One by one, 13 crystals that contain gallium are calculated with PBE+D3(BJ) in GPAW 26.7.0, with the goal of finding a band gap of 0.468 eV within 0.050 eV. Before these calculations, the crystal structures had been relaxed with PBEsol. For every candidate, the mean atomic mass is known in advance and is given in the following table.

```
candidate	structure	mean atomic mass (u)
Ga3SbAs2	P3m1	80.13
GaAgSn	I4mm	98.77
LiGa2CuS4	I-42m	42.27
AlGa2InAs4	Pm	72.62
AlGa2SbAs2	P3m1	73.01
GaIn2P3	I-4m2	65.38
AlGaSbAs	R3m	73.35
MgAlGa3CdSe8	R3m	71.76
GaAlP2	P3m1	39.66
AlGa2InSe6	R3	75.51
GaInSbP	Pmm2	84.32
Ga4As2PN	Ama2	59.21
GaIn2BiSb2	Imm2	125.31
```

Earlier results for crystals that contain gallium show that those with a higher mean atomic mass mostly have a smaller band gap. This trend guides the choice among the candidates.

The first candidate is AlGa2InAs4, and its band gap comes out as 0.227 eV.

As the value is too low, the next candidate should have a lower mean atomic mass. For Ga4As2PN, with 59.21 u, the calculation gives 0.467 eV.

That crystal meets the target within the tolerance, so the search concludes here, having taken two runs.